The aim is to find, among 10 crystals of space group C2/m, a crystal whose Young's modulus comes to 54 GPa within 8 GPa. The Young's modulus of one candidate at a time is calculated with LDA in SIESTA 5.4.2.

The following table lists the candidates together with their mean nearest-neighbour distance, which earlier calculations had already provided.

| candidate | mean nearest-neighbour distance (Å) |
|---|---|
| W2Te3Se | 2.6318 |
| In2SeS | 2.6003 |
| Sr2ZrSnO6 | 2.1434 |
| BiSbSe3 | 2.7399 |
| TiNbMo2 | 2.6856 |
| ZnNiPt2 | 2.6020 |
| Te | 3.1552 |
| NiCu7 | 2.4650 |
| Mg2SiGeO6 | 1.8695 |
| PtSnS4 | 2.4168 |

Since earlier results for crystals of space group C2/m show that those with a larger mean nearest-neighbour distance mostly have a lower Young's modulus, the mean nearest-neighbour distance served as a guide in choosing the next candidate.

The first candidate is NiCu7, which gives 196 GPa. The result is too high. A crystal with a larger mean nearest-neighbour distance is chosen next, namely Te, with 3.1552 Å, and the calculation gives 30 GPa. Since the value lies below the target, the search moves to a smaller mean nearest-neighbour distance and takes BiSbSe3 (2.7399 Å), which yields 52 GPa. That result matches the target of 54 GPa, so this crystal is the one that was sought.